The task is to find, among 11 crystals of three elements, one with a band gap of 2.5 eV (within 0.1 eV). Candidates are calculated one by one using WC in SIESTA 5.4.2. We have the mean nearest-neighbour distance for all candidates from earlier calculations. They are listed here.

\begin{tabular}{lr}
\hline
candidate & mean nearest-neighbour distance (Å) \\
\hline
SrTiO3 (cubic perovskite) & 2.111 \\
CuPd2Sn3 (R-3c) & 2.656 \\
MgPbN2 (R-3m) & 2.324 \\
Zn2TeSe (R3m) & 2.509 \\
NiAs2O6 (P-31m) & 1.895 \\
AlAgTe2 (P3m1) & 2.758 \\
Na2SnBi5 (I4/mmm) & 3.452 \\
InCu2Ag (F-43m) & 2.711 \\
Al3GaO6 (Cm) & 1.810 \\
Ge2N2O (Cc) & 1.824 \\
CuInS2 (I-42d) & 2.348 \\
\hline
\end{tabular}

We can use a trend seen before in crystals of three elements: a larger mean nearest-neighbour distance mostly comes with a smaller band gap. It points to the next candidate. The first candidate is Al3GaO6. Its band gap comes out at 3.6 eV. That is too high, so next is a crystal with a larger mean nearest-neighbour distance. This is CuInS2, at 2.348 Å, and it gives 0.2 eV. The linear estimate is a mean nearest-neighbour distance of about 1.984 Å. NiAs2O6, whose mean nearest-neighbour distance is 1.895 Å, comes nearest and gives 0.9 eV. That is below the target. A crystal with a smaller mean nearest-neighbour distance should help, so Ge2N2O (1.824 Å) is next, giving 2.5 eV. That does it. Ge2N2O gives 2.5 eV, close enough to 2.5 eV.